At which biaxial strain in the (001) plane does the volume per atom of BaNiSnTe4 (I-4) come to 31.715 Å³, within 0.040 Å³? The question is addressed by calculations with PET-MAD-S 1.6, carried out in UPET. Calculations are available only at -0.75, 0, +0.75 and +1.5 %, so the question can be answered only for these settings.

The first run, at -0.75 %, gives 31.176 Å³.

It is known that stretching a crystal usually gives it more volume. With the current value too low, the search therefore continues at 0 %, where the result is 31.431 Å³.

From a straight line through the latest two points, the target is expected at about +0.84 %. The next run therefore uses +0.75 %, the closest available setting, and yields 31.718 Å³.

With this value inside the tolerance, no further runs are needed.